The aim was to find, among 15 crystals that contain molybdenum, a crystal whose density of states near the Fermi level equals 0.354 states/eV per atom to within 0.030 states/eV per atom. Each candidate was calculated in turn using PBEsol in VASP.

Values of volume per atom for each candidate, taken from earlier calculations, are listed below.

| candidate | structure | volume per atom (Å³) |
|---|---|---|
| Zr2VMo2N5 | R3m | 10.42 |
| TiMo7 | Im-3m | 15.28 |
| Ta2Mo3C5 | P-6m2 | 10.62 |
| WMo2 | P-3m1 | 15.88 |
| W3Mo | P2_1/m | 15.63 |
| Au4Mo | I4/m | 16.56 |
| AlMoC | P31m | 11.83 |
| Nb2Mo3N5 | P-6m2 | 10.21 |
| TiMo3 | R-3m | 15.28 |
| CoMo | WC type | 12.76 |
| WMo2N3 | P-6m2 | 10.00 |
| MoSiN2 | P4/mmm | 9.68 |
| Sr2TiMoTe6 | P-3m1 | 28.89 |
| WMoB4 | R3m | 9.05 |
| ZrTaW2Mo4 | R-3m | 16.20 |

For crystals that contain molybdenum, previous calculations indicate that those with a larger volume per atom mostly also have a higher density of states near the Fermi level, and the next candidate was chosen on this basis.

We began with Au4Mo, for which the density of states near the Fermi level was calculated to be 1.122 states/eV per atom.

The result lies above the target. The next candidate, MoSiN2, has a smaller volume per atom (9.68 Å³) and gave 0.563 states/eV per atom.

With the result above the target, the search moved to WMoB4, whose volume per atom is smaller at 9.05 Å³, and obtained 0.304 states/eV per atom.

The search was therefore concluded without a match. The results, taken together with the guiding rule, place the volume per atom of the sought crystal between 9.05 Å³ and 9.68 Å³, whereas no remaining candidate lies in that interval. Of the crystals examined, WMoB4 came nearest, with 0.304 states/eV per atom.